A maximum zone-centre phonon frequency without LO shift of 152 cm⁻¹, within 10 cm⁻¹, is the target of this search among 11 crystals that contain tin. For each candidate, the maximum zone-centre phonon frequency without LO shift is obtained from a separate optB88-vdW calculation in CP2K 2026.2.

For all candidates, the mean atomic mass is available in advance, as listed below.

```json
[
  {"candidate": "MoSnS4", "structure": "P-6m2", "mean atomic mass (u)": 57.1},
  {"candidate": "TiSnS4", "structure": "P-3m1", "mean atomic mass (u)": 49.1},
  {"candidate": "GeSn2Te2Se", "structure": "P-3m1", "mean atomic mass (u)": 107.4},
  {"candidate": "HfNiSn", "structure": "half-Heusler", "mean atomic mass (u)": 118.6},
  {"candidate": "HfSnSe4", "structure": "P-3m1", "mean atomic mass (u)": 102.2},
  {"candidate": "TiSn3Te4S4", "structure": "C2/m", "mean atomic mass (u)": 86.9},
  {"candidate": "GeSnO2", "structure": "P4mm", "mean atomic mass (u)": 55.8},
  {"candidate": "SnBiSbTe4", "structure": "R3m", "mean atomic mass (u)": 137.1},
  {"candidate": "SnSeS", "structure": "P-3m1", "mean atomic mass (u)": 76.6},
  {"candidate": "HfSnSe2S2", "structure": "P3m1", "mean atomic mass (u)": 86.5},
  {"candidate": "SiSn", "structure": "zinc blende", "mean atomic mass (u)": 73.4}
]
```

Among crystals that contain tin, earlier results show that the maximum zone-centre phonon frequency without LO shift is mostly lower where the mean atomic mass is higher. The candidates are chosen with this in mind. The search starts with SiSn, which gives 334 cm⁻¹. A higher mean atomic mass is sought in the next candidate because the last result lies above the target. This leads to SnBiSbTe4, with 137.1 u, which gives 151 cm⁻¹. The search ends here, since this crystal reaches the target of 152 cm⁻¹ within the tolerance after two runs.